The task is to find the biaxial strain in the (0001) plane that brings the volume per atom of WSe2 (P6_3/mmc) to 19.7 Å³, within 0.1 Å³, with PBE+D3(BJ) calculations in VASP. No settings other than -4.5, -3, -1.5 and 0 % were accessible to the calculations.

The first run, at 0 %, gives 19.9 Å³. Since stretching a crystal usually gives it more volume and the present value is too high, -1.5 % is the natural next setting. It yields 19.4 Å³. Neither -1.5 % nor 0 %, adjacent among the available settings, gives a result within the tolerance, although the target of 19.7 Å³ lies between them. The better of the two is 0 %, with 19.9 Å³. A straight line through both results meets the target at roughly -0.6 %.